Volume per atom of HfTiN (Cmmm) as a function of biaxial strain in the (001) plane

For HfTiN (Cmmm), the volume per atom depends on biaxial strain in the (001) plane. Which value gives 13.505 Å³, within 0.050 Å³? PET-MAD-S 1.6 calculations in UPET decide. For this search, the available settings are -1.5, 0, +1.5 and +3 %. Values in between cannot be calculated.

The first run, at 0 %, gives 13.798 Å³.

We know that stretching a crystal usually gives it more volume. The current value is too high. This points to −1.5 % as the next setting. The result is 13.505 Å³.

Close enough. The target of 13.505 Å³ is reached, and the search ends after two runs.